# A screen of crystals that contain lanthanum for a given effective hole mass

We search among 8 crystals that contain lanthanum for one with an effective hole mass of 1.01 mₑ. A difference of 0.06 mₑ is allowed. Each candidate is calculated in turn with optB86b-vdW in VASP. The structures used here come from an earlier relaxation with PBEsol.

Below is the band gap of each candidate, as found in earlier calculations.

| candidate | structure | band gap (eV) |
|---|---|---|
| LaNbO4 | P-4m2 | 1.3 |
| LaScAlBiO6 | Pm | 2.0 |
| LaScInBiO6 | Pm | 2.1 |
| LaScAl2O6 | I-42m | 3.1 |
| LaYAl2O6 | I-42m | 3.7 |
| La2ScAlO6 | P4/mmm | 3.0 |
| LaLuAl2O6 | I-42m | 3.9 |
| LaYScBiO6 | Pm | 2.1 |

We choose the next candidate with a rule from earlier results. For crystals that contain lanthanum, the effective hole mass is mostly smaller when the band gap is larger.

First we calculate LaNbO4. Its effective hole mass is 6.88 mₑ. Too high. We need a larger band gap, so we take LaLuAl2O6 (3.9 eV). It gives 1.04 mₑ. So this is the crystal we were looking for.